**Adjusting the strain along [100] under uniaxial stress to obtain a chosen transverse strain for CoCu (C2/m)**

Using VASP with PBE, runs at several settings were made to find the strain along [100] under uniaxial stress at which the transverse strain of CoCu (C2/m) is 0.76 %, within 0.07 %. Only the settings -1.6, -0.8, +0.8 and +1.6 % were available for the runs.

I started with a run at +0.8 %, which gives -0.31 %. Physics gives a clear hint here: a crystal that is stretched in one direction usually shrinks across it. With the value too low, the next setting to try was -0.8 %, and it produced 0.33 %. Drawing a straight line through the last two results, the target would be reached at about -1.88 %. The closest setting available is -1.6 %, and it gives 0.73 %. This value is sufficiently close to the target, and so no further runs were needed.